## Finding a crystal with a set ionisation energy among films with (100) faces

Which of 13 films with (100) faces had an ionisation energy of 5.2 eV, within 0.1 eV? We calculated one candidate after another with r2SCAN in VASP. Earlier calculations had given the band gap for every candidate, as listed below.

| candidate | crystal structure | film | band gap (eV) |
|---|---|---|---|
| InCl(100) | Cmcm | 4.3 Å | 2.90 |
| TaNO(100) | P2_1/c | 4.9 Å | 1.49 |
| Zn2CdS3(100) | Cmc2_1 | 17.8 Å | 2.56 |
| Sr2GaSbO6(100) | I4/m | 5.5 Å | 2.47 |
| ZrHfO4(100) | Cmmm | 13.7 Å | 4.15 |
| In5Sb2P3(100) | Imm2 | 6.5 Å | 0.77 |
| Cd5Te4Se(100) | I-4m2 | 4.5 Å | 2.12 |
| SiGe3(100) | C2/m | 13.0 Å, H-capped | 1.00 |
| SiGeO4(100) | Cmmm | 12.3 Å | 3.61 |
| Al2AsP(100) | Pmn2_1 | 9.8 Å | 2.12 |
| Ga3Sb2P(100) | Imm2 | 8.3 Å | 1.07 |
| BaSrF4(100) | P4/nmm | 6.3 Å | 6.02 |
| GeSnO4(100) | P-42_1m | 9.2 Å | 2.28 |

The choice was guided by earlier results for films with (100) faces: a larger band gap mostly went with a higher ionisation energy. First, GeSnO4(100) was calculated and gave 8.4 eV. Since the result was too high, we chose In5Sb2P3(100), with a smaller band gap of 0.77 eV. It gave 5.2 eV. It met the target of 5.2 eV, so no further crystals were examined.